### Finding a crystal with a chosen change in volume per atom among copper-doped crystals

Calculations with r2SCAN+D3(BJ)-ATM in the unnamed code are used to find, among 12 copper-doped crystals, one whose change in volume per atom is -1.8 % within 0.1 %. Candidates are taken one at a time. Earlier calculations provide the distance to the site's neighbours of every candidate, as listed in the following table.

```
candidate      crystal structure                                                             defect  mean distance to neighbours (Å)
CdSe                   rock salt                                         Cu-doped, cell of 32 atoms                           2.7034
CdTe                    wurtzite                                         Cu-doped, cell of 36 atoms                           2.5886
Be3P2                       Ia-3                                         Cu-doped, cell of 40 atoms                           2.2897
GeO2                        Pbcn                                         Cu-doped, cell of 24 atoms                           1.9283
ZnAg2SiO4                     Pc                                         Cu-doped, cell of 32 atoms                           1.9654
NaZnP                     P4/nmm  Cu-doped, +3% biaxial strain in the (001) plane, cell of 24 atoms                           2.4963
MgGeP2                     I-42d                                         Cu-doped, cell of 40 atoms                           2.3205
ZnAl2O4                   spinel                                         Cu-doped, cell of 56 atoms                           1.9473
CaF2                    fluorite                                         Cu-doped, cell of 24 atoms                           2.2664
Ag2HgSiTe2Se2                 C2                                         Cu-doped, cell of 32 atoms                           2.5466
Mg2AlAgS4                  I-42m                                         Cu-doped, cell of 40 atoms                           2.3096
GaAs                 zinc blende                                         Cu-doped, cell of 32 atoms                           2.3532
```

Among copper-doped crystals, a larger distance to the site's neighbours has mostly gone with a smaller change in volume per atom in earlier results, and the choice of candidates is guided by this. The search starts with Cu-doped CdTe, which gives -2.0 %. Since the result falls short of the target, Cu-doped Ag2HgSiTe2Se2 is chosen next for its smaller distance to the site's neighbours of 2.5466 Å. Its value is -1.8 %. Being within the tolerance, this crystal satisfies the search, and no further candidates are examined.